Here the question is which of 15 crystals of the Cu3Au type gives a density of 2.6 g/cm³. A deviation of 0.4 g/cm³ is allowed. The density is calculated candidate by candidate, using PBE in VASP 6.6.1.

Each candidate comes with a known mean atomic mass. The values are listed here.

| candidate | mean atomic mass (u) |
|---|---|
| Sr3Ir | 114 |
| PdTe3 | 122 |
| Si3Cl | 30 |
| Ru3Bi | 128 |
| LaHf3 | 169 |
| NbIr3 | 167 |
| In3As | 105 |
| RuAs3 | 81 |
| GeS3 | 42 |
| Ti3Al | 43 |
| Y3Sc | 78 |
| Ta3S | 144 |
| Si3Ge | 39 |
| Zn3S | 57 |
| SrAg3 | 103 |

Among crystals of the Cu3Au type, a higher mean atomic mass mostly goes with a higher density. Earlier results show this. We use it to pick the next candidate. Si3Ge is calculated first. The result is 4.1 g/cm³. The result is above the target. A crystal with a lower mean atomic mass is needed. Si3Cl has a mean atomic mass of 30 u, and it gives 2.8 g/cm³. The search ends here. This crystal is the one sought.